# Finding the biaxial strain in the (100) plane that gives MnFeNi2 (Pmmm) a set in-plane stress

Target: an in-plane stress of -3.14 GPa for MnFeNi2 (Pmmm), within 0.60 GPa. Calculations with PBE in VASP 6.6.1 search over biaxial strain in the (100) plane. Only the settings -2, -1, +1 and +2 % are available for runs.

A first calculation at -2 % yields -5.80 GPa.

The current value is too low. As more stretching needs more tensile stress, the search steps to -1 % and obtains -2.96 GPa. This is within tolerance of the target, -3.14 GPa, and the search ends after two runs.